## Searching crystals of space group P3m1 that contain carbon for a given net spin moment per atom

Which of these 8 crystals of space group P3m1 that contain carbon reaches a net spin moment per atom of 0.379 μB, to within 0.010 μB? Candidates were calculated one by one, PBE in SIESTA. Geometries come from an earlier relaxation with PBEsol.

Earlier calculations give the following densities of states near the Fermi level for the candidates:

```
candidate    DOS within 0.2 eV of the Fermi level (states/eV per atom)
VGeSnC                                                           0.605
Ti2Sn2Pb3C3                                                      0.728
VFeC                                                             0.935
VGaGeC                                                           0.597
VSi4C5                                                           0.188
Ti2Si3Sn2C3                                                      0.552
TiVCN                                                            0.761
Ti2Ta3Sn2C3                                                      0.758
```

The choice is guided by earlier results for crystals of space group P3m1 that contain carbon, where a higher density of states near the Fermi level mostly came with a larger net spin moment per atom.

Ti2Ta3Sn2C3 first: 0.086 μB. That is below target. Next is VFeC, with a higher density of states near the Fermi level of 0.935 states/eV per atom. Result: 0.375 μB. That is close enough to 0.379 μB to be within the tolerance, so this crystal is the one sought.